This search looks for the biaxial strain in the (001) plane that gives La2Sb (I4/mmm) a mean nearest-neighbour distance of 3.289 Å, within 0.001 Å. All runs use PBEsol in VASP 6.6.1. Runs can only be done at the following settings: 0, +1.2, +2.4 and +3.6 %.

Starting at 0 %, we get 3.277 Å. Running +1.2 % next gives 3.283 Å. The choice of side comes from the fact that stretching a crystal usually moves its atoms apart, and the value before it was too low. A linear estimate from the last two runs gives about +2.4 %. The nearest setting we can use is +2.4 %, and it gives 3.289 Å. With that, the result is inside the tolerance and no further runs are needed.